### Search among crystals that contain aluminium for a target longitudinal speed of sound

The aim was to find which of 13 crystals that contain aluminium had a longitudinal speed of sound of 5.8 km/s, within 0.1 km/s. The longitudinal speed of sound was calculated for one candidate at a time with GFN1-xTB in tblite. The mean atomic mass of each candidate was already known and is listed below.

\begin{tabular}{lrr}
\hline
candidate & structure & mean atomic mass (u) \\
\hline
Al2Ga2SbAs3 & Pm & 67.49 \\
Al2Ga2SbAsP2 & P-4 & 56.51 \\
Al3As2P & P3m1 & 43.63 \\
Al3In3AsP5 & Pmm2 & 54.60 \\
Al6As5P & P3m1 & 47.29 \\
Al5As4P & Imm2 & 46.56 \\
Al5As2P3 & Imm2 & 37.77 \\
AlGa2In3P6 & P3m1 & 58.06 \\
Al7Ga2As6P3 & Cm & 48.38 \\
Al5GaAs3P3 & Cm & 43.53 \\
Al2Ga4SbAs3P2 & Cm & 61.78 \\
AlGa3In2As3P3 & Cm & 65.29 \\
AlIn4P5 & I-4m2 & 64.11 \\
\hline
\end{tabular}

For crystals that contain aluminium, a higher mean atomic mass had mostly gone with a lower longitudinal speed of sound in earlier results, and this was used to decide which candidate to try.

The search began with Al2Ga2SbAsP2, which gave 5.1 km/s.

Since the value fell short of the target, Al5GaAs3P3, with its lower mean atomic mass of 43.53 u, was taken next, giving 5.8 km/s.

Its result matched 5.8 km/s within the tolerance, which made it the crystal looked for.